# Target maximum zone-centre phonon frequency without LO shift: a search among crystals that contain antimony

Among 15 crystals that contain antimony, we want one whose maximum zone-centre phonon frequency without LO shift is 412.3 cm⁻¹, within 8.0 cm⁻¹. The maximum zone-centre phonon frequency without LO shift is calculated for each candidate in turn, with GFN1-xTB in tblite 0.8.0.

We already have the volume per atom of every candidate from earlier calculations. The table sums it up.

\begin{tabular}{lr}
\hline
candidate & volume per atom (Å³) \\
\hline
Ga6SbAs2P3 (P3m1) & 23.996 \\
In7SbAs2P4 (Cm) & 27.875 \\
In6SbAs2P3 (P31m) & 28.103 \\
AlGa7Sb2As6 (Pm) & 24.904 \\
B5SbAsP3 (R3m) & 13.058 \\
In5SbAsP3 (R3m) & 28.160 \\
Al10SbAsP8 (Pm) & 21.787 \\
Ga4SbAs2P (P-42m) & 24.806 \\
Al6SbAs3P2 (Cm) & 21.970 \\
Ga3InSbP3 (Pmm2) & 24.314 \\
In4SbAs2P (P-42m) & 29.149 \\
Ga6SbAs5 (Cm) & 24.860 \\
AlGa3SbAs3 (P3m1) & 24.534 \\
Ga4SbAs3 (Amm2) & 25.334 \\
In6SbAs2P3 (P-4m2) & 28.173 \\
\hline
\end{tabular}

Earlier results for crystals that contain antimony show that a larger volume per atom mostly goes with a lower maximum zone-centre phonon frequency without LO shift. We use that to guide the choice.

1. First up is AlGa3SbAs3, with a maximum zone-centre phonon frequency without LO shift of 370.1 cm⁻¹.
2. Too low. Next is Ga6SbAs2P3, whose volume per atom is smaller at 23.996 Å³, and it gives 340.9 cm⁻¹.
3. Against the rule of thumb, Ga6SbAs2P3 ends up further from the target. Volume per atom is only part of the picture, so the search goes on. We fell short, so the next pick has a smaller volume per atom. That is Al10SbAsP8, with 21.787 Å³, giving 442.2 cm⁻¹.
4. A linear estimate from the last two points lands at about 22.439 Å³ for volume per atom. The closest remaining candidate is Al6SbAs3P2 (21.970 Å³), which gives 413.2 cm⁻¹.

This is the crystal we were looking for, so the search stops after four runs.